**Matching a required work function among single layers**

Which of 13 single layers reaches a work function of 4.6 eV, within 0.1 eV? Candidates are calculated one after another with PBE in CP2K. The mean nearest-neighbour distance of each candidate is known from earlier calculations and is listed below.

```
candidate   mean nearest-neighbour distance (Å)
ReTe2                                     2.717
Ta3Se2S4                                  2.502
IrO2                                      2.024
VWSe2S2                                   2.418
Rh3IrAs4I4                                2.578
NbMoO4                                    2.053
TaMoS4                                    2.438
MnTe                                      2.595
Fe2SeS                                    2.207
PtWSe4                                    2.553
TaSbSe4                                   2.635
NbWTe2Se2                                 2.633
NbSeS                                     2.527
```

Earlier results for single layers mostly pair a larger mean nearest-neighbour distance with a smaller work function. The next candidate is chosen on that basis.

The search starts with IrO2: work function is 6.6 eV.

The result is above target. Next is TaMoS4, with a larger mean nearest-neighbour distance of 2.438 Å, giving 6.0 eV.

The value is too high. ReTe2, whose mean nearest-neighbour distance is larger at 2.717 Å, gives 3.7 eV.

Linear estimate: mean nearest-neighbour distance near 2.608 Å. The nearest remaining candidate, MnTe at 2.595 Å, gives 4.2 eV.

Estimating linearly, the target corresponds to a mean nearest-neighbour distance of about 2.497 Å. Ta3Se2S4, at 2.502 Å, is run next and gives 5.7 eV.

The last two results, joined by a straight line, point to a mean nearest-neighbour distance of about 2.570 Å. Next is Rh3IrAs4I4 (2.578 Å): 4.6 eV.

Rh3IrAs4I4 gives 4.6 eV, which meets 4.6 eV. Total: six runs.